We search 9 films with (11-20) faces that contain carbon for an electron affinity of 2.7 eV, within 0.1 eV. The calculations use WC in SIESTA. One candidate is done at a time. Structures: relaxed first with PBE, a separate method. Earlier calculations give the band gap of each candidate:

```
candidate          crystal structure             film  band gap (eV)
HgSnCO(11-20)                    R3m           14.5 Å           0.24
KCaCO3F(11-20)                 P-6m2            7.7 Å           4.22
SiC(11-20)                  wurtzite  4.6 Å, H-capped           3.60
HfSiC2(11-20)                    R3m            9.9 Å           0.75
TiSiC2(11-20)                   P3m1            8.0 Å           0.74
CaBe2CS(11-20)                  P3m1            6.9 Å           1.96
Si4Ge2SnC3(11-20)                R3m            3.5 Å           0.57
In2CO(11-20)                     R3m            3.7 Å           0.45
Si2GeC(11-20)                    R3m            3.5 Å           0.60
```

Among films with (11-20) faces that contain carbon, earlier results link the two properties. When the band gap is larger, the electron affinity is mostly smaller. The choice follows this.

Start with TiSiC2(11-20). Result: 3.5 eV. The result is above the target. So the next pick is CaBe2CS(11-20), with a larger band gap of 1.96 eV. It gives 1.4 eV. The last two results define a straight line. It meets the target near a band gap of 1.20 eV. Closest left: HfSiC2(11-20), at 0.75 eV, giving 2.7 eV. That is close enough to 2.7 eV. This crystal is the answer.